Aim: the biaxial strain in the (0001) plane that brings the mean nearest-neighbour distance of W2Te3Se (P3m1) to 2.6723 Å, within 0.0007 Å. Method: rev-vdW-DF2 in Quantum ESPRESSO 7.5. My calculations are restricted to the settings -2.4, -1.6, -0.8 and 0 %, so I cannot evaluate any value in between.

I start at 0 %. The result is 2.6814 Å. So far the value is too high. It is known that stretching a crystal usually moves its atoms apart. I therefore choose −1.6 % as the next setting and obtain 2.6724 Å. This is close enough to 2.6723 Å, so no further run is needed.